Among 12 crystals that contain hafnium, the question is which has a formation energy of -0.439 eV/atom, within 0.100 eV/atom. To answer it, candidates are calculated in turn with PBEsol in GPAW. Previous calculations provide the mean nearest-neighbour distance of each candidate. They are listed in the table below.

```
candidate            mean nearest-neighbour distance (Å)
HfSi2N4 (R3m)                                      1.871
Hf3Fe3Ge2Pb (P-62m)                                2.545
HfCo2 (cubic Laves)                                2.538
Y2Hf2O7 (C2/m)                                     2.015
HfBe2Co (Heusler)                                  2.458
Sr2HfSnN4 (C2/m)                                   2.329
Hf2NiPtSi2 (P2_1/m)                                2.483
Hf2SeN2 (P-3m1)                                    2.272
BaHf2SnO6 (P4/mmm)                                 2.236
HfSnO4 (P2_1/c)                                    2.065
HfW2MoSi5 (Cm)                                     2.590
Hf3CrN4 (Pm-3m)                                    2.223
```

For crystals that contain hafnium, previous results suggest a simple guide: where the mean nearest-neighbour distance is larger, the formation energy is mostly higher as well. The candidates are picked with this in mind.

The first calculation, for Hf2NiPtSi2, gives a formation energy of -1.051 eV/atom.

Because this is too low, we try HfW2MoSi5, which has a larger mean nearest-neighbour distance (2.590 Å), and obtain -0.319 eV/atom.

A linear estimate from the last two results places the target near a mean nearest-neighbour distance of 2.572 Å. The closest remaining candidate is Hf3Fe3Ge2Pb, at 2.545 Å. It gives -0.359 eV/atom.

The result for Hf3Fe3Ge2Pb, -0.359 eV/atom, meets the target. In total the search needed three runs.